### Search for a target mean nearest-neighbour distance among crystals that contain molybdenum

Question: which of the 9 crystals that contain molybdenum has a mean nearest-neighbour distance of 2.09 Å, within 0.03 Å? I calculate the mean nearest-neighbour distance with r2SCAN+rVV10 in the unnamed plane-wave code, one candidate at a time. I already have the mean atomic mass for each of them:

| candidate | structure | mean atomic mass (u) |
|---|---|---|
| Re2Mo2Te7Se | Pm | 128.0 |
| MoTe2 | R3m | 117.0 |
| NbW2MoSe4S4 | P-6m2 | 83.4 |
| MoSnTe4 | P-6m2 | 120.8 |
| TiMoSe4 | P-6m2 | 76.6 |
| MoSe2 | P6_3/mmc | 84.6 |
| Mo2Se3S | P-6m2 | 76.8 |
| MoB | I4_1/amd | 53.4 |
| CrMo3O12 | Pm | 33.2 |

I go by a trend from earlier results for crystals that contain molybdenum: the ones with a higher mean atomic mass mostly also have a larger mean nearest-neighbour distance.

I begin with CrMo3O12 and get 1.72 Å.

That is below the target. I move to a higher mean atomic mass and take TiMoSe4 (76.6 u), which gives 2.54 Å.

The linear estimate from the last two results is a mean atomic mass of roughly 52.8 u. The closest remaining candidate is MoB, at 53.4 u. Result: 2.09 Å.

This is the crystal sought. Search finished after three runs.